### The share of Al replaced by Sc that brings Al3GaB2N6 (Cm) to a chosen band gap

At what share of Al replaced by Sc does the band gap of Al3GaB2N6 (Cm) reach 4.066 eV, within 0.080 eV? Calculations with PBE in CP2K answer the question. The calculations could be run only at 0, 33.3, 66.7 and 100 %.

A first run at 33.3 % returns 2.745 eV. So far the value is too low. To learn which way to move, we also run at 100 %. That gives 2.364 eV. Wrong direction, then. The search switches to the other side, at 0 %, which yields 4.025 eV. That counts as a match for 4.066 eV. The search stops after three runs.